For LaC2 (I4/mmm), we search for the pressure that brings the Drude plasma energy to 5.971 eV within 0.020 eV. Each run is a PBEsol calculation in VASP. We can run the calculation at 0, 4, 8 and 12 GPa, and at no other setting.

At 12 GPa, the first calculation gives 6.252 eV. Because the first run already sat at the end of the range and came out too high, every remaining setting lies on one side of it. We therefore continued with 4 GPa and obtained 5.958 eV. Since this is within the tolerance, we stop here.